**A search over selenium-doped crystals for a set substitution energy**

This example searches among 10 selenium-doped crystals. The goal is a substitution energy of 5.94 eV, within 0.20 eV. Each run calculates one candidate with PBEsol in VASP 6.6.1.

Each candidate's change in volume per atom is known from earlier calculations and is shown in the table.

| candidate | crystal structure | defect | change in volume (%) |
|---|---|---|---|
| AlGaInSb3 | Pmm2 | Se-doped, cell of 24 atoms | -0.87 |
| ZrHfSn2S8 | C2/m | Se-doped, cell of 24 atoms | 0.69 |
| TiN | I4/mmm | Se-doped, −0.75% biaxial strain in the (001) plane, cell of 32 atoms | 2.43 |
| GaAl3N4 | Pm-3m | Se-doped, cell of 32 atoms | 7.97 |
| Cd3HgTe4 | P-43m | Se-doped, cell of 32 atoms | -1.09 |
| Al3Sb2As | P3m1 | Se-doped, cell of 36 atoms | -0.87 |
| InP | zinc blende | Se-doped, cell of 32 atoms | 0.52 |
| AlH6ClO4 | C2/c | Se-doped, cell of 48 atoms | 1.21 |
| GaAlP2 | P-4m2 | Se-doped, cell of 32 atoms | 0.62 |
| CaCl2 | Pnnm | Se-doped, cell of 24 atoms | 1.47 |

Among selenium-doped crystals, a larger change in volume per atom mostly goes with a higher substitution energy. This is known from earlier results, and it guides our choice.

For Se-doped Al3Sb2As, the first candidate, we get -0.34 eV. Too low. We move to a larger change in volume per atom and choose Se-doped GaAl3N4 (7.97 %). This gives 7.05 eV. The value is above the target. The next candidate should have a smaller change in volume per atom. We take Se-doped CaCl2, whose change in volume per atom is 1.47 %. The result is 3.18 eV. We are too low. A crystal with a larger change in volume per atom should help. Se-doped TiN has 2.43 % and gives 5.99 eV. Done. Se-doped TiN gives 5.99 eV, which meets the target of 5.94 eV.